## Tuning the volume per atom of Hf3CN2 (P2_1/m) by share of Hf replaced by Zr

This search concerned the share of Hf replaced by Zr needed for Hf3CN2 (P2_1/m) to reach a volume per atom of 11.619 Å³, within 0.030 Å³. The volume per atom was calculated with PBEsol, using VASP 6.6.1. Runs were possible at 0, 33.3, 50, 83.3 and 100 % and at no intermediate or further settings.

The first value obtained, at 100 %, was 12.139 Å³. Since the first run was at the limit of the range and gave too high a value, every remaining candidate lay on one side of it. The following run used 83.3 % and returned 12.051 Å³.

A straight line through the last two runs reached the target at about 1 %. The nearest available setting was 0 %, which gave 11.634 Å³. The search was therefore finished, having reached 11.619 Å³ within the tolerance.